Matching a set mean nearest-neighbour distance within a group of crystals of space group P-3m1

There are 12 crystals of space group P-3m1 to choose from. We look for one with a mean nearest-neighbour distance of 2.95 Å, within 0.03 Å. The mean nearest-neighbour distance is calculated with LDA in CP2K 2026.2, one candidate at a time. The mean atomic mass is already known for each candidate. The table lists it.

| candidate | mean atomic mass (u) |
|---|---|
| AlCo2Ge2 | 58.02 |
| SnBi4Te7 | 153.99 |
| Ge2Sb2Se5 | 87.07 |
| GeSb4Te4 | 118.90 |
| CaMg2As2 | 47.71 |
| MgPb2Se3 | 112.60 |
| FeTe2 | 103.68 |
| PSe | 54.97 |
| Ag3Sn | 110.58 |
| Al2PN | 24.74 |
| Ga2PN | 46.11 |
| In2PN | 68.66 |

We know something about crystals of space group P-3m1 from earlier results. Their mean atomic mass and mean nearest-neighbour distance mostly rise together. So a candidate with a higher mean atomic mass likely has a larger mean nearest-neighbour distance.

The first candidate is MgPb2Se3. Its mean nearest-neighbour distance comes out as 2.88 Å.

The last result is too low. We therefore try GeSb4Te4, whose mean atomic mass of 118.90 u is higher. This gives 2.96 Å.

The value agrees with 2.95 Å within the tolerance. So this crystal is the one we wanted.